## Searching among crystals that contain tin for a crystal with a chosen maximum zone-centre phonon frequency without LO shift

Calculations at the MACE-MPA-0 level in MACE are used here to find, one by one, which of 15 crystals that contain tin has a maximum zone-centre phonon frequency without LO shift of 1216.69 cm⁻¹, within 40.00 cm⁻¹.

Earlier calculations already provide bulk modulus for all candidates, summarised in this table.

```
candidate          structure  bulk modulus (GPa)
PtSiSnC                 P3m1               104.6
ZnSnSb2                I-42d                44.6
ScSi4Sn3               Pm-3m                66.3
SnPbB2O6                 R-3               109.4
Mg4TiSnO8              F-43m               144.8
HfSnO3      cubic perovskite               165.2
CoNiSn4               P4/nmm                81.3
Ni4Si3Sn                  R3               138.8
Ge3SnPb2               I-4m2                33.8
NiCu2Sn                 Ama2               122.8
NbSnPb2O6             P4/mmm               132.9
HfZn2SnO6             P2_1/c               177.1
MnCdSn2O6                 R3               139.2
SnPb4Se2S3            I4/mmm                46.8
LaSnB12               P4/mmm               181.9
```

Earlier results for crystals that contain tin show that those with a higher bulk modulus mostly have a higher maximum zone-centre phonon frequency without LO shift. This guides the choice among the candidates.

1. The search begins with PtSiSnC, which gives 685.73 cm⁻¹.
2. Since the result is too low, LaSnB12 is chosen next for its higher bulk modulus of 181.9 GPa, and it gives 1211.40 cm⁻¹.

This crystal is the one that was looked for, and the search ends here.